## Pressure as a means of setting the minimum direct gap of AlGa2P3 (Cm)

The aim is to find the pressure that brings the minimum direct gap of AlGa2P3 (Cm) to 1.48 eV with a tolerance of 0.01 eV. Calculations are carried out at the PBEsol level in ABINIT. Runs are available exclusively at 0, 1, 2, 3 and 4 GPa, and no intermediate settings were examined.

Starting at 0 GPa, we obtain 1.45 eV.

The starting setting lay at the end of the available range and produced a value that was too low. Only settings on one side are thus admissible, and 1 GPa, tested next, gives 1.48 eV.

The target is reproduced within the tolerance, and the search terminates at this point.